### Searching crystals of four elements for a wanted estimated Vickers hardness

Using r2SCAN in VASP 6.6.1, I compute the estimated Vickers hardness of one candidate after another among 9 crystals of four elements until one is at 5.85 GPa to within 0.10 GPa.

Here is the mean nearest-neighbour distance of each candidate, as known from earlier work:

| candidate | mean nearest-neighbour distance (Å) |
|---|---|
| AlGaSbAs (I2_12_12_1) | 2.517 |
| In2BAsP2 (P3m1) | 2.295 |
| AlGa3SbP3 (Amm2) | 2.401 |
| AlGaPN (Pmm2) | 2.066 |
| Al3GaSbAs3 (Pm) | 2.484 |
| Al3AsPN (P3m1) | 2.150 |
| AlGaSbP (Pm) | 2.443 |
| AlIn3Sb2P2 (Amm2) | 2.572 |
| Al4SbAs2P (Pmm2) | 2.445 |

Among crystals of four elements, a larger mean nearest-neighbour distance has mostly gone with a lower estimated Vickers hardness in earlier results, so I let that guide the choice.

First run: AlGaPN, with an estimated Vickers hardness of 11.30 GPa. Too high. I moved to Al3GaSbAs3, whose mean nearest-neighbour distance is larger (2.484 Å), and got 6.12 GPa. A straight line through the last two results puts the target at a mean nearest-neighbour distance of about 2.506 Å. Among those left, AlGaSbAs comes nearest (2.517 Å), and it gives 5.86 GPa. Good enough: this crystal meets the target, and it took three runs.